For ZnAg2SnS4 (I-4), the pressure is sought at which the lattice parameter a equals 5.68 Å to within 0.01 Å. The runs use PET-OMAD-S in UPET. Calculations can be done at 0, 2, 4 and 8 GPa and at no other setting.

At 4 GPa, the first run gives 5.64 Å. It is known that pressure usually shortens the lattice parameters. With the current value too low, the search continues at 0 GPa, which yields 5.72 Å. The last two runs, joined by a straight line, point to about 2.0 GPa. At 2 GPa, the nearest setting available, the result is 5.68 Å. This agrees with 5.68 Å to within the tolerance, and the search is complete.

Every run described above is included in the table below, which keeps the order in which the runs were made.

| pressure (GPa) | a (Å) |
|---|---|
| 4 | 5.64 |
| 0 | 5.72 |
| 2 | 5.68 |